Using PBE in GPAW, the pressure is varied until the lattice parameter a of Si5Ge (Pmma) lies within 0.009 Å of 11.594 Å. The available settings were limited to 0, 1.5, 3 and 4.5 GPa.

With the setting at 0 GPa, the first result is 11.718 Å. The value so far is too high. Since pressure usually shortens the lattice parameters, the next setting is 3 GPa, which gives 11.590 Å.

That result lies close enough to 11.594 Å, so no further run is needed. Exactly 11.594 Å would, by interpolation between the runs, correspond to about 2.91 GPa.